### Matching a target maximum zone-centre phonon frequency without LO shift within a set of crystals that contain nickel

We want to find, among 11 crystals that contain nickel, one with a maximum zone-centre phonon frequency without LO shift of 286.5 cm⁻¹ (within 7.0 cm⁻¹). Each candidate is calculated in turn using PET-OMat-S in UPET 0.3.1. From earlier calculations, the mean nearest-neighbour distance of each candidate is already known:

| candidate | structure | mean nearest-neighbour distance (Å) |
|---|---|---|
| NiCuPd2Sn2 | Immm | 2.679 |
| NiSbTe4 | P2/m | 2.731 |
| Fe4Ni | C2/m | 2.459 |
| Co5NiCu2 | P4/mmm | 2.473 |
| FeCo2Ni | Pmm2 | 2.464 |
| Al5NiRu | R3m | 2.604 |
| CoNi2PtSi4 | Pm | 2.312 |
| MnFeNi2 | P4mm | 2.484 |
| CoNiMo | P3m1 | 2.542 |
| Al4CoNiPt2 | Amm2 | 2.526 |
| Al4Ni4CuIr | Cm | 2.473 |

Among crystals that contain nickel, the earlier results show a trend: a larger mean nearest-neighbour distance mostly comes with a lower maximum zone-centre phonon frequency without LO shift. This tells us where to look. For the first calculation I took Al4Ni4CuIr. The result is 385.7 cm⁻¹. That is too high, so the next candidate should have a larger mean nearest-neighbour distance: NiCuPd2Sn2, with 2.679 Å. It gives 202.7 cm⁻¹. Fitting a straight line to the last two results suggests a mean nearest-neighbour distance of about 2.585 Å. Among the remaining candidates, Al5NiRu (2.604 Å) is nearest, and it gives 358.4 cm⁻¹. To sum up the three runs: the results and the search rule point to a mean nearest-neighbour distance somewhere between 2.604 Å and 2.679 Å for the crystal we want. Looking through the candidates not yet tried, none has a mean nearest-neighbour distance in that interval. The best result so far remains 358.4 cm⁻¹, for Al5NiRu.